The task was to identify, among 14 crystals of space group R-3c that contain oxygen, a crystal with a density of 5.64 g/cm³ ± 0.20 g/cm³. I calculated candidates one by one using PBEsol in VASP.

I list the candidates with their mean atomic mass, which was available before the search.

| candidate | mean atomic mass (u) |
|---|---|
| Ba3LiRuO6 | 56.00 |
| YNiO3 | 39.12 |
| SrTiO3 | 36.70 |
| NiAsO3 | 36.32 |
| SrZrO3 | 45.37 |
| LiBiO3 | 52.78 |
| SrHfO3 | 62.82 |
| Zn3CuSbO6 | 43.40 |
| HfZnO3 | 58.37 |
| CaSiO3 | 23.23 |
| Sr3LiSbO6 | 44.32 |
| LuPO3 | 50.79 |
| SrSnO3 | 50.87 |
| TiBO3 | 21.33 |

Earlier results for crystals of space group R-3c that contain oxygen show that those with a higher mean atomic mass mostly have a higher density. I use this to guide the choice.

I started with SrSnO3 and obtained 6.35 g/cm³. The result is above the target. Next came SrZrO3, with a lower mean atomic mass of 45.37 u, which gave 5.47 g/cm³. This is the crystal the search was meant to find, and no further candidates need checking.